Target mean nearest-neighbour distance for ZnGa2S4 (I-42m): search over thickness of a film with (101) faces

For ZnGa2S4 (I-42m), the thickness of a film with (101) faces giving a mean nearest-neighbour distance of 2.183 Å within 0.004 Å is located by calculations with r2SCAN in VASP. Calculations are available only at the following settings: 4.7, 9.3, 14 and 18.6 Å.

The first run, at 18.6 Å, gives 2.260 Å. The first run used the extreme setting at one end of the available range, and its value was already too high. Only settings on one side of it could therefore bring the value down, and the next run used 14 Å, which gave 2.247 Å.

Moving further in the same direction, the next run at 4.7 Å gives 2.183 Å, since the last step was not sufficient. The deviation from the target is within the tolerance. The search therefore ends.